Using PET-OMat-S in UPET, I calculate the elastic constant C44 of 14 crystals that contain nitrogen one by one until one comes to 131.3 GPa, within 4.0 GPa. Before starting, I list the formation energy of the candidates, which earlier calculations have already provided.

```
candidate,structure,formation energy (eV/atom)
Mn4N,Pm-3m,-0.2339
LaInN2,P4/mmm,-0.4467
Al4As2PN,P-42m,-0.5542
Ti2CrN3,I4/mmm,-1.3361
Sc2AlGaN4,I-4,-1.2596
GaInSbN,R3m,0.1115
TiMoN2,R-3m,-0.9810
Al4GaN5,R3m,-1.2557
TaVN2,P-6m2,-1.1600
LaGa2N3,P-3m1,-0.2655
Sc5Ga2N7,R-3m,-1.4020
HfNb2CN2,P-3m1,-1.1345
VW2N3,P-6m2,-0.6019
Ti4AlCN4,R3m,-1.4039
```

To pick candidates, I rely on what earlier results show for crystals that contain nitrogen: those with a higher formation energy mostly have a lower elastic constant C44.

I start with Sc5Ga2N7. The calculation gives 111.6 GPa. Too low. The next candidate should have a lower formation energy, so I pick Ti4AlCN4 (-1.4039 eV/atom), which gives 132.5 GPa. That fits 131.3 GPa within the tolerance, and the search ends after two runs.